We search 11 crystals that contain tin for one with a formation energy of 0.088 eV/atom. A deviation of up to 0.020 eV/atom is accepted. Each candidate is calculated in turn with PET-OMat-S in UPET 0.3.1. For each candidate, earlier calculations provide the mean nearest-neighbour distance. The table collects these values.

```
candidate,mean nearest-neighbour distance (Å)
TiSnPb3C3 (P3m1),2.32
ZnSnP2 (I-42d),2.44
Si5Sn3 (P3m1),2.49
Ge5SnTe4Se2 (Cm),2.76
CuAg2AuSn2 (P-3m1),2.91
CoCu2Sn (P4mm),2.55
Ni2AgSn (F-43m),2.69
In2CuAuSn6 (C2),2.81
NbSiSnC (Cm),2.18
ZrSnTe4 (Cmmm),2.90
Si2GeSn (Fmm2),2.47
```

We use a rule from earlier results for crystals that contain tin. In these crystals, the formation energy mostly falls as the mean nearest-neighbour distance rises. So a larger mean nearest-neighbour distance points to a lower formation energy.

The first candidate is ZrSnTe4. Its formation energy comes out at −0.342 eV/atom. The value is too low. We therefore choose a crystal with a smaller mean nearest-neighbour distance. That crystal is Ni2AgSn, with 2.69 Å. It gives 0.091 eV/atom. This is within the tolerance of the target. This crystal is the one we were looking for.